### Search for a given band gap among crystals of four elements

The aim is to identify, among 11 crystals of four elements, a crystal whose band gap is 4.236 eV within 0.100 eV. Calculations with PBE in SIESTA are performed on one candidate at a time.

The mean nearest-neighbour distances of the candidates are known from previous calculations and are given below.

```
candidate          mean nearest-neighbour distance (Å)
MgZnSi2O6 (Cm)                                  1.7217
ScAl2BSb4 (P3m1)                                2.5755
Na2ScCuF6 (Fm-3m)                               2.2220
VPt7Si5Ge3 (Pm)                                 2.4814
ScGaInN3 (Cm)                                   2.0400
Li6AsPO8 (Pm)                                   1.7755
MgZnSiO4 (Imma)                                 1.8065
MnCoNiSn (F-43m)                                2.6269
GaInCdSe4 (I-4)                                 2.5378
Ti2SnPbO6 (R-3)                                 2.0128
Li2TiCu2S4 (Cm)                                 2.3365
```

Prior results for crystals of four elements suggest that the band gap is mostly smaller where the mean nearest-neighbour distance is larger, and the search makes use of this relation.

For MnCoNiSn, the first candidate, the band gap is found to be 0.000 eV. Since the value falls short of the target, the search turns to a crystal with a smaller mean nearest-neighbour distance, namely Li6AsPO8 (1.7755 Å). The result is 4.188 eV. This crystal is therefore the one sought, and the search concludes.